# Searching crystals that contain hafnium for a target formation energy

For 11 crystals that contain hafnium, a formation energy of -2.84 eV/atom is sought, within 0.10 eV/atom. One candidate at a time is calculated, using r2SCAN in the unnamed plane-wave code. Earlier calculations give the following values of mean nearest-neighbour distance for the candidates.

| candidate | structure | mean nearest-neighbour distance (Å) |
|---|---|---|
| HfSi3O8 | C222 | 1.7978 |
| HfSi4C5 | P3m1 | 1.9114 |
| HfSi2O6 | C222 | 1.6495 |
| HfNbMo2 | P2/m | 2.7542 |
| HfNbB2 | R-3m | 2.3354 |
| Hf3Sn | Fm-3m | 3.0261 |
| Mg2HfGeO6 | R3 | 1.9530 |
| ZrHfTi2N4 | I-4m2 | 2.1806 |
| HfTi3CN3 | Pm-3m | 2.1715 |
| Hf2SnC | P6_3/mmc | 2.4748 |
| HfTiWSi6 | P2 | 2.5484 |

Earlier results are available for crystals that contain hafnium. They show that those with a larger mean nearest-neighbour distance mostly have a higher formation energy, and the candidates are chosen accordingly. The search begins with Hf3Sn. It gives -0.03 eV/atom. The result is too high. A smaller mean nearest-neighbour distance is therefore sought. Mg2HfGeO6 is chosen (1.9530 Å), and it gives -2.85 eV/atom. The target is met by Mg2HfGeO6, with -2.85 eV/atom. In all, two runs were made.